Task for TiN (rock salt): tune the biaxial strain in the (110) plane until the volume per atom hits 9.91 Å³, within 0.03 Å³. All runs use PBE in SIESTA 5.4.2. The setup allows runs at -2, -1, 0, +1 and +2 % and at no other settings.

The run at 0 % gives 9.65 Å³. The value so far is too low. Since stretching a crystal usually gives it more volume, the next run moves to +1 %, which gives 9.79 Å³.

A straight line through the last two runs reaches the target at about +1.9 %. The nearest available setting is +2 %, and it gives 9.93 Å³. This is within the tolerance, so the search stops here.